Here is how I searched 9 crystals of space group I4/mcm for a minimum direct gap of 2.098 eV, within 0.200 eV. The runs used HSE06@PBE in GPAW, one candidate at a time. The structures were relaxed first, with r2SCAN. These calculations used them as they were. For guidance I used the mean atomic mass, which is known for all of them:

<table>
<tr><th>candidate</th><th>mean atomic mass (u)</th></tr>
<tr><td>CdPbTe2</td><td>143.70</td></tr>
<tr><td>GaTlS2</td><td>84.56</td></tr>
<tr><td>HgPbSe2</td><td>141.43</td></tr>
<tr><td>LiInSe2</td><td>69.93</td></tr>
<tr><td>InAgI2</td><td>119.12</td></tr>
<tr><td>SrZrO3</td><td>45.37</td></tr>
<tr><td>KIF4</td><td>40.33</td></tr>
<tr><td>KClF4</td><td>25.09</td></tr>
<tr><td>TlS</td><td>118.22</td></tr>
</table>

I chose by mean atomic mass. In earlier results for crystals of space group I4/mcm, crystals with a higher mean atomic mass mostly have a smaller minimum direct gap.

1. First up was HgPbSe2. The result was 0.384 eV.
2. That falls short. A crystal with a lower mean atomic mass should help, so I ran TlS, whose mean atomic mass is 118.22 u. It gave 1.500 eV.
3. That is too low, so I picked a crystal with a lower mean atomic mass: GaTlS2, at 84.56 u. It gave 1.248 eV.
4. The result for GaTlS2 moved away from the target, against the rule of thumb. So mean atomic mass isn't all that counts. I carried on with the search. As the result falls short of the target, we turned to a crystal with a lower mean atomic mass, namely LiInSe2 (69.93 u), which yields 2.122 eV.

This one fits, so I stopped here.